Question for this entry: at which biaxial strain in the (001) plane does the mean nearest-neighbour distance of Ga2AsP (P-4m2) come to 2.413 Å (within 0.001 Å)? I answer it with r2SCAN runs in GPAW 26.7.0. The settings open to me are 0, +0.75, +1.5 and +2.25 %, and nothing else.

At 0 % the result is 2.403 Å. So far the result is too low. I know that stretching a crystal usually moves its atoms apart, so the next setting to try was +1.5 %. It gave 2.417 Å. A straight line through the last two runs reaches the target at about +1.07 %. The nearest setting available is +0.75 %, which gives 2.410 Å. No setting hits the target. +0.75 % and +1.5 % are neighbours, and 2.413 Å lies between their results, but neither is within tolerance. The closest is +0.75 % with 2.410 Å. A straight line between the two reaches 2.413 Å at about +1.07 %.